## Searching crystals that contain fluorine for a crystal with a target band gap

I wanted to find which of 11 crystals that contain fluorine has a band gap of 7.9 eV, within 0.3 eV, calculating the band gap for one candidate at a time with r2SCAN in VASP 6.6.1.

Earlier calculations provide the formation energy for all candidates. I list them here.

```
candidate     structure  formation energy (eV/atom)
Ag3SF2             Immm                       -0.86
LiF           CsCl type                       -2.91
RbNaBeF4           P6_3                       -3.26
K2WOF4             Cmcm                       -2.51
Cs2InAgCl4F2     I4/mmm                       -1.97
Na2AlGaF8          Amm2                       -3.30
MgF2               Pa-3                       -3.82
TiSnF6            Fm-3m                       -3.18
CaHF             P4/nmm                       -2.45
Ag5Cl4F          I4/mmm                       -0.69
CaFeAsF          P4/nmm                       -1.87
```

I guide the choice by a trend seen in earlier results for crystals that contain fluorine: those with a higher formation energy mostly have a smaller band gap.

Starting candidate: TiSnF6, result 2.7 eV.

Since the value falls short of the target, I took MgF2, whose formation energy is lower at -3.82 eV/atom. The result was 8.1 eV.

For MgF2 I obtained 8.1 eV, which meets the target. In total I needed two runs.